## Which strain along [111] under uniaxial stress gives BAs (zinc blende) the band gap I want

To find the strain along [111] under uniaxial stress at which the band gap of BAs (zinc blende) comes to 1.00 eV, give or take 0.01 eV, I did a series of LDA runs in Quantum ESPRESSO. The only settings available for runs are 0, +1.2, +2.4 and +3.6 %.

I started at +3.6 %, which gives 0.97 eV.

The next run uses +1.2 % and gives 1.07 eV. I chose it because the first run, made at the extreme setting, gave a result that was too low, so only settings on one side were left.

The linear estimate from the last two points is about +2.9 %. I ran the closest available setting, +2.4 %, and got 1.02 eV.

The two neighbouring settings +2.4 % and +3.6 % enclose the target of 1.00 eV, but both results miss it by more than the tolerance. The best I have is +2.4 %, which gives 1.02 eV. By linear interpolation, the target would sit at about +2.9 %.